You wanted to know what shear strain between [100] and [001] brings the minimum direct gap of ScAl7N8 (Cm) to 4.052 eV, give or take 0.004 eV. I ran LDA calculations in CP2K 2026.2 to find out. The structures had already been relaxed with PBEsol before any of these calculations. Bear in mind that the only settings available for runs are 0, +1.5, +3 and +4.5 %.

To begin with I did a run at 0 % and got 4.063 eV. The first run used a setting at one end of the range, and its result was too high. That leaves only the settings on one side, so I tried +3 % next, which gave 4.022 eV.

A linear estimate from the last two points puts the target at roughly +0.8 %, so the next run was at +1.5 %, the closest available setting, giving 4.051 eV. That falls within the tolerance, so no further runs were needed.